Which biaxial strain in the (0001) plane gives Ba3Mn2IrO9 (R3m) the density we want?

The task is to find the biaxial strain in the (0001) plane at which Ba3Mn2IrO9 (R3m) has a density of 7.8 g/cm³, within 0.1 g/cm³, using PBEsol calculations in Quantum ESPRESSO. Runs are possible at -4.5, -3, -1.5 and 0 %, and at no other settings.

The first run, at -1.5 %, gives 7.5 g/cm³.

It is well established that stretching a crystal usually lowers its density. Given that the current value is too low, -4.5 % is the natural next choice, and it yields 7.8 g/cm³. Close enough: the search is complete.